This section records a search for the strain along [0001] under uniaxial stress that brings the lattice thermal conductivity at 300 K of LiAlO2 (R-3m) to 25 W/(m K), with a tolerance of 1 W/(m K). All runs use PET-OMat-S in UPET. Calculations are available only at the following settings: -4.5, -3, -1.5 and 0 %.

At 0 %, the first run yields 18 W/(m K). The first run was made at a setting at one end of the range, and its value was too low, so only settings on one side remain. The next run therefore uses -3 %, which gives 22 W/(m K). The last two runs, joined by a straight line, point to about -5.2 %. The nearest setting that can be used is -4.5 %, giving 25 W/(m K). This is within the tolerance, and the search ends after three runs.